## Data on HgTe (zinc blende): density versus pressure

The search described below seeks the pressure at which HgTe (zinc blende) has a density of 8.5 g/cm³, within 0.1 g/cm³, with every run done with WC in ABINIT 10.8.3. Runs are available at 0, 1, 2 and 4 GPa and at no other settings, which means the setting in question can only be one of these.

Starting at 0 GPa, the calculation gives 7.8 g/cm³.

It is known that pressure raises the density. With the current value too low, this pointed the search toward 2 GPa, and the run there gave 8.2 g/cm³.

From a straight line through the last two runs, the target should be reached at about 3.5 GPa. The next run is therefore made at 4 GPa, the nearest setting available, and gives 8.5 g/cm³.

The result is within the tolerance of the target, which concludes the search.